### Search among crystals with the fluorite structure for a target volume per atom

Target: a volume per atom of 13.0 Å³, within 0.9 Å³. Candidates: 9 crystals with the fluorite structure. Method: r2SCAN in VASP, one candidate per run. For each candidate, the mean atomic mass is known in advance. The table lists it.

| candidate | mean atomic mass (u) |
|---|---|
| ZnBr2 | 75.1 |
| PbTe2 | 154.1 |
| PbS2 | 90.4 |
| TeS2 | 63.9 |
| HgI2 | 151.5 |
| PbO2 | 79.7 |
| MgI2 | 92.7 |
| PbSe2 | 121.7 |
| CeO2 | 57.4 |

The search is guided by earlier results for crystals with the fluorite structure, in which a higher mean atomic mass mostly came with a larger volume per atom. The first candidate is TeS2. Its volume per atom comes out as 23.1 Å³. The value is too high. The candidate CeO2 has a lower mean atomic mass, 57.4 u, and its result is 13.4 Å³. The search ends with this crystal.